# Screening crystals that contain cadmium for a chosen volume per atom

Which of 13 crystals that contain cadmium has a volume per atom of 12.6 Å³, within 0.8 Å³? The volume per atom is calculated with MACE-MPA-0 in MACE, one candidate at a time.

For all candidates the mean atomic mass is known beforehand:

| candidate | structure | mean atomic mass (u) |
|---|---|---|
| Li2CdSiO4 | C2/m | 27.30 |
| Ba2ZnCdSe2O2 | Pm | 80.30 |
| ZnBe10CdO12 | P1 | 19.16 |
| CdSnO3 | R-3 | 55.82 |
| Cd2AsCl | P3m1 | 83.80 |
| ZnCd3Se2S2 | Cm | 78.08 |
| ZnCdO2 | Cm | 52.45 |
| ZnGa2In2CdO8 | Pm | 48.20 |
| MgCdO2 | Pm | 42.18 |
| RbKCd2O3 | R-3m | 56.77 |
| ZnCdSe2 | Cm | 83.93 |
| ScAlCdO4 | R3m | 35.48 |
| Cd3Se2S | Imm2 | 87.87 |

For crystals that contain cadmium, earlier results link a higher mean atomic mass to a larger volume per atom in most cases, which guides the choice of candidate.

1. The first result, for CdSnO3, is 13.5 Å³.
2. This is more than the target, which points toward a lower mean atomic mass. ZnCdO2, with 52.45 u, gives 14.6 Å³.
3. ZnCdO2 does not follow the rule of thumb: its result is further from the target. Other factors besides the mean atomic mass play a part, and the search continues. Since the result exceeds the target, the search turns to MgCdO2, whose mean atomic mass is lower, at 42.18 u. Its result is 14.5 Å³.
4. The value is too high, so ScAlCdO4 is tried next for its lower mean atomic mass of 35.48 u. It gives 12.1 Å³.

This is the crystal that was looked for, and the search ends.